Finding the strain along [0001] under uniaxial stress that gives SiGe3 (P-6m2) a set mean nearest-neighbour distance

We want the strain along [0001] under uniaxial stress at which the mean nearest-neighbour distance of SiGe3 (P-6m2) reaches 2.4246 Å, within 0.0020 Å. Tersoff calculations in LAMMPS 22 Jul 2025 answer this. We restrict the search to the settings we can compute, which are -3, -1.5, 0, +1.5 and +3 %.

Run one uses −3 % and yields 2.3846 Å.
Physics points the way here: stretching a crystal usually moves its atoms apart. With the value too low, we pick −1.5 %. The result is 2.3994 Å.
A straight line through the last two runs reaches the target at about +1.1 %. The nearest available setting is +1.5 %. It gives 2.4235 Å.
This is close enough. We end the search here.